### The mean nearest-neighbour distance across crystals that contain germanium and how to hit a target

Using VASP with revTPSS, we calculate the mean nearest-neighbour distance of 10 crystals that contain germanium one at a time until one comes within 0.03 Å of 2.28 Å. The mean atomic mass is already known for each candidate and is listed below.

```
candidate          mean atomic mass (u)
Si3Ge (R-3m)                      39.22
YAl2Ge2 (P-3m1)                   57.63
Ge2Sn3C3 (R3m)                    67.18
SrCuPdGe2 (I-4m2)                 80.57
Ge2SnO6 (C2/c)                    40.00
ZrGe2SnO6 (R3m)                   45.12
SiGeO4 (Cmmm)                     27.45
GeSn3C2 (P6_3mc)                  75.46
TiGe4SnO12 (C2)                   36.06
Sc2Ge2B (I4/mmm)                  49.20
```

Looking at earlier results for crystals that contain germanium, a higher mean atomic mass usually comes with a larger mean nearest-neighbour distance. The search makes use of this.

We begin with SrCuPdGe2, whose mean nearest-neighbour distance comes out as 2.64 Å.

That is too high, so we turn to a crystal with a lower mean atomic mass: Ge2Sn3C3, whose mean atomic mass is 67.18 u. It gives 2.17 Å.

The last two results, joined by a straight line, suggest a mean atomic mass of about 70.31 u. The closest remaining match is GeSn3C2, with 75.46 u, giving 2.28 Å.

That settles it: this is the crystal the search set out to find.